# Screening crystals of space group P4/mmm for a given formation energy

This section describes how I searched 10 crystals of space group P4/mmm for a formation energy of −2.56 eV/atom (within 0.10 eV/atom), computing the formation energy for each candidate in turn with PBEsol in VASP. For all candidates, the mean atomic mass is known beforehand. The values are listed below.

| candidate | mean atomic mass (u) |
|---|---|
| TaNb3 | 114.92 |
| NbPb2BiO6 | 81.23 |
| Ag2AuSn | 132.85 |
| Sr2AlFeO6 | 35.41 |
| Sr4TiNb2PbO12 | 49.17 |
| NaLiTa2O6 | 48.78 |
| MgPbS2 | 73.91 |
| Ba2ZrPbO6 | 66.91 |
| TaTeF2 | 86.64 |
| Rb5PBr2 | 77.27 |

For crystals of space group P4/mmm, earlier calculations show that the formation energy mostly rises with the mean atomic mass: a higher mean atomic mass usually comes with a higher formation energy. This guided my choice.

The formation energy of TaTeF2, the first candidate, is −1.67 eV/atom. Since the result exceeds the target, the next candidate has a lower mean atomic mass. I took Ba2ZrPbO6 (66.91 u) and obtained −2.59 eV/atom. This crystal is therefore the one I was looking for.